Screening crystals of space group I-42d for a chosen minimum direct gap

One at a time, 8 crystals of space group I-42d are calculated with r2SCAN in VASP 6.6.1 until one has a minimum direct gap of 2.730 eV, within 0.200 eV. The structures were relaxed beforehand with PBE.

For all candidates the mean atomic mass is known beforehand:

| candidate | mean atomic mass (u) |
|---|---|
| GaInN2 | 53.14 |
| ZnCl2 | 45.43 |
| InBN2 | 38.41 |
| InAlN2 | 42.45 |
| InCuTe2 | 108.39 |
| SiO2 | 20.03 |
| ScInN2 | 46.95 |
| MgHfN2 | 57.70 |

In earlier results for crystals of space group I-42d, mean atomic mass and minimum direct gap mostly move in opposite directions, a higher mean atomic mass coming with lower values of minimum direct gap. The next candidate is chosen accordingly. First comes ZnCl2, which gives 4.712 eV. This is above the target. A candidate with a higher mean atomic mass should help, and GaInN2 has one, at 53.14 u. Its result is 0.646 eV. A straight line through the last two results puts the target at a mean atomic mass of about 49.19 u. Of the crystals left, ScInN2 comes nearest (46.95 u), and it gives 2.628 eV. That meets the target of 2.730 eV, and the search stops after three runs.